## Targeting a given minimum direct gap within crystals of three elements

Among 11 crystals of three elements, a crystal with a minimum direct gap of 2.68 eV, within 0.08 eV, was sought. The minimum direct gap was calculated for one candidate at a time with PBE+D3 in CP2K 2026.2. Values of the mean nearest-neighbour distance from earlier calculations are collected below for all candidates.

```
candidate	mean nearest-neighbour distance (Å)
SnSeS (P2/m)	2.666
In2B3N5 (Imm2)	1.700
Sn2Se3S (Pm)	2.699
SnSiO4 (F-43m)	1.670
CdZnS2 (P-4m2)	2.400
ZnIn2Te4 (I-4)	2.724
Zn5HgS6 (P3m1)	2.347
Cd3SeS2 (C2)	2.561
CuBiO2 (P3m1)	2.125
Al4SbAs3 (P-43m)	2.512
LaCuO2 (R-3m)	1.982
```

Among crystals of three elements, a larger mean nearest-neighbour distance has mostly gone with a smaller minimum direct gap in earlier results, and the selection was made accordingly.

1. Starting with Sn2Se3S, the minimum direct gap comes out as 0.75 eV.
2. Too low. Moving to a smaller mean nearest-neighbour distance, the next candidate is In2B3N5 (1.700 Å), which yields 1.32 eV.
3. To raise the result, a candidate with a smaller mean nearest-neighbour distance was selected: SnSiO4, with 1.670 Å. It gives 2.70 eV.

This crystal meets the criterion, and the search stops here.